## AlN (wurtzite): determination of the biaxial strain in the (0001) plane that yields a target band gap

The biaxial strain in the (0001) plane at which the band gap of AlN (wurtzite) equals 3.864 eV within 0.030 eV is sought. Calculations are carried out with PBEsol in VASP 6.6.1. Calculations can be performed only at -0.75, 0, +0.75 and +1.5 %.

Starting at 0 %, the first result is 4.112 eV. The value obtained so far lies above the target. To determine the direction in which to proceed, a run at +1.5 % is added, and 3.806 eV is obtained. Since the results at 0 % and +1.5 % bracket the target, a run at +0.75 % is carried out next and yields 3.959 eV. A setting within the tolerance is not found. The results for the adjacent settings +0.75 % and +1.5 % lie on either side of the target of 3.864 eV, each outside the tolerance. Of the two, +1.5 % is closer, at 3.806 eV. The target is estimated to be reached at about +1.22 % by a straight line between them.